Searching crystals of space group Cmm2 for a given effective hole mass

Out of 11 crystals of space group Cmm2, we want the one with an effective hole mass of 2.226 mₑ, give or take 0.070 mₑ. Each candidate gets its own PBE run in VASP.

The table below shows the minimum direct gap for each candidate. We have these from earlier calculations.

```
candidate      minimum direct gap (eV)
ZrHf2SiO8                          2.6
MgZn2CdTe2Se2                      0.9
HfGeSn2O8                          1.5
BaZrAg2Te4                         1.5
ZrSn2Pb3O9                         2.6
Zr2HfSiO8                          2.6
ZrHfGe2O8                          2.3
SrZrAg2Te4                         1.4
Zn2Hg3Pb3Se8                       0.8
ZrGeSn2O8                          1.6
TiGeSn2O8                          1.9
```

In crystals of space group Cmm2, earlier results link the two. A larger minimum direct gap mostly means a larger effective hole mass. We let that steer the choice. The first run is BaZrAg2Te4, and it gives 0.582 mₑ. The value is too low, so we move to a larger minimum direct gap. We take ZrHf2SiO8 (2.6 eV) and get 2.265 mₑ. That matches 2.226 mₑ. This is the one. It took two runs.